## Density of BaZrO3 (cubic perovskite) as a function of pressure

This entry determines the pressure at which the density of BaZrO3 (cubic perovskite) reaches 6.264 g/cm³, within 0.007 g/cm³, using rigid-ion Morse calculations in LAMMPS 22 Jul 2025. Of all possible settings, only 0, 1.5, 3 and 4.5 GPa are covered by calculations.

The first run, at 0 GPa, gives 6.215 g/cm³.

The value so far is too low. Since pressure raises the density, the next setting is 3 GPa, on the side this points to. It gives 6.315 g/cm³.

A straight line through the last two runs reaches the target at about 1.5 GPa. The nearest available setting is 1.5 GPa, which gives 6.266 g/cm³.

With that, the result lies within the tolerance, and the search stops after three runs.

The table below gives every run in the sequence in which it was performed.

| pressure (GPa) | density (g/cm³) |
|---|---|
| 0 | 6.215 |
| 3 | 6.315 |
| 1.5 | 6.266 |